We look for the thickness of a film with (110) faces at which MgCdTe2 (I-42d) has a mean nearest-neighbour distance of 2.7349 Å, within 0.0006 Å, using PET-OMAD-S+D3(BJ) in UPET. The set of possible settings is limited to 4.6, 6.9, 9.1 and 11.4 Å.

The first run, at 11.4 Å, gives 2.7372 Å. An extreme setting was used first, and the result was too high. The remaining candidates all lie on one side of it. Next is 9.1 Å, with a result of 2.7352 Å. This meets the target of 2.7349 Å within the tolerance, so no further runs are needed. In total the search took two runs.